The task: find the pressure at which C (P6_3/mmc) has a volume per atom of 8.19 Å³, within 0.05 Å³. We calculate with optB88-vdW in VASP 6.6.1. The answer has to come from a fixed set of settings, because runs are possible only at 0, 2, 4 and 8 GPa.

We begin at 8 GPa, which gives 7.81 Å³. The last value is too low, and pressure lowers the volume per atom. So we step to 2 GPa, where the calculation returns 8.44 Å³. The last two runs, joined by a straight line, put the target at about 4.4 GPa. We take 4 GPa as the nearest setting and find 8.18 Å³. The result matches 8.19 Å³ within the tolerance, which ends the search.